A search among crystals that contain iridium for a prescribed mean nearest-neighbour distance

Among 13 crystals that contain iridium, we seek one with a mean nearest-neighbour distance of 2.66 Å to within 0.02 Å, calculating the mean nearest-neighbour distance with PBE in the unnamed plane-wave code for one candidate at a time.

Each candidate is listed below together with its mean atomic mass, which is known beforehand.

| candidate | mean atomic mass (u) |
|---|---|
| FeIr3 (Cu3Au type) | 158.13 |
| NiIrW2 (Pmmm) | 154.65 |
| Ir4Si3Ge (Pm) | 115.72 |
| Ni3Pd2Pt2IrSi4 (Pm) | 90.30 |
| KGdIr2Se6 (P4/mmm) | 105.46 |
| NiPtIr3Si5 (P4mm) | 97.09 |
| TbIrSi2 (Immm) | 101.83 |
| Ti2MnIr (P4/mmm) | 85.72 |
| TaIr3 (Cu3Au type) | 189.40 |
| Co5Ir3Si8 (Cm) | 68.50 |
| LaIr3Si2 (P6/mmm) | 128.62 |
| Cs4PtIrF12 (P-3m1) | 63.72 |
| IrWO5 (Amm2) | 65.15 |

Previous results for crystals that contain iridium reveal a positive correlation: those with a higher mean atomic mass mostly exhibit a larger mean nearest-neighbour distance. This informs the order of evaluation.

TbIrSi2 is calculated first and gives 2.55 Å. As this falls short of the target, a crystal with a higher mean atomic mass is chosen next: Ir4Si3Ge, with 115.72 u, which gives 2.44 Å. Ir4Si3Ge does not follow the expected trend, as its result lies further from the target. Evidently the mean atomic mass is not decisive on its own, and further candidates are calculated. With the value too low, a higher mean atomic mass is sought, and NiIrW2 (154.65 u) is selected. It returns 2.66 Å. NiIrW2 meets the target with 2.66 Å, after three runs.